### CsGeBr3 (R3m): reaching a target in-plane stress by varying the biaxial strain in the (0001) plane

For CsGeBr3 (R3m), the task is to find the biaxial strain in the (0001) plane at which the in-plane stress comes to 0.16 GPa, give or take 0.03 GPa. The runs were done with PBE in VASP. One thing to be aware of is that the setting cannot be varied freely. Runs are possible at -2, -1, +1 and +2 % and at no other values.

I started at −2 %, which gives −0.33 GPa.

The current result is too low, and more stretching needs more tensile stress. Putting those two together, the next setting to try was +1 %. It gave 0.14 GPa.

That is within the tolerance, so the search stops here.